## Finding the pressure that gives ZrSe2 (CdI2 type) a chosen density

Which pressure gives ZrSe2 (CdI2 type) a density of 5.43 g/cm³? The tolerance is 0.06 g/cm³. Runs with PBE+D3(BJ) in the unnamed code settle this. Only the settings -1, 0, 0.3, 0.7, 1.5, 7.5 and 10 GPa are available for runs.

Starting at 0 GPa gives a value of 5.68 g/cm³.

The result up to now is too high. The relevant fact is that pressure raises the density. This points toward -1 GPa. At -1 GPa the value is 5.47 g/cm³.

The result matches the target of 5.43 g/cm³ within the tolerance. The search stops after two runs.